### The band gap of crystals of space group P-4m2 that contain sulfur and the search for a target value

We searched 11 crystals of space group P-4m2 that contain sulfur for one with a band gap of 1.2 eV, within 0.1 eV. Each candidate was calculated in turn with PBEsol in FLEUR. All structures were first relaxed with PBE. The known mean atomic mass of every candidate is listed below.

```
candidate  mean atomic mass (u)
CdZnS2                       60
MgCu2S2                      43
Mg2SeS                       40
ZrSnS4                       56
Cd2TeS                       96
Hg2SeS                      128
Zn2SeS                       60
Zn2SO                        45
Cd2SeS                       84
Be2SeS                       32
NaLi2AgS2                    35
```

We guided the choice by a trend seen in earlier results for crystals of space group P-4m2 that contain sulfur. Those with a higher mean atomic mass mostly show a smaller band gap.

1. The first candidate is Cd2TeS. Its band gap is 0.3 eV.
2. The value is too low. The next candidate, CdZnS2, has a lower mean atomic mass of 60 u and gives 1.2 eV.

Its value matches 1.2 eV within the tolerance, so this crystal is the one we looked for.